### A crystal with a target band gap among crystals that contain indium

The question is which of 13 crystals that contain indium has a band gap of 0.769 eV, within 0.100 eV. I calculated the band gap one candidate at a time with LDA in CP2K. I took the crystal structures from an earlier relaxation with PBEsol and did not relax them again.

I started from the mean atomic mass, which is known for all candidates:

```
candidate          mean atomic mass (u)
ScGa3In2N6 (Cm)                   47.32
Mn3InC (Pm-3m)                    58.33
MgIn2S4 (spinel)                  54.60
Sc3In2N5 (I4/mmm)                 43.45
AlGa3In2N6 (P31m)                 45.82
Al5In2SbAsP5 (Cm)                 51.15
InSb (wurtzite)                  118.29
AlInO3 (P6_3/mmc)                 37.96
Ti2InC (P6_3/mmc)                 55.64
Al4InN5 (Immm)                    29.28
Sc3AlInN5 (Imm2)                  34.67
AlIn2P3 (Cm)                      58.26
YInF6 (P4/mmm)                    39.71
```

Earlier results for crystals that contain indium suggest that the band gap is mostly smaller when the mean atomic mass is higher. That guided my choice.

The first run, on AlGa3In2N6, gives 1.268 eV. With the value too high, the next candidate is Ti2InC, with a higher mean atomic mass (55.64 u). It yields 0.000 eV. The straight line through the last two points hits the target around a mean atomic mass of 49.68 u. Al5In2SbAsP5 is closest among the rest, with 51.15 u, and gives 0.842 eV. Al5In2SbAsP5 comes out at 0.842 eV, on target. In total I needed three runs.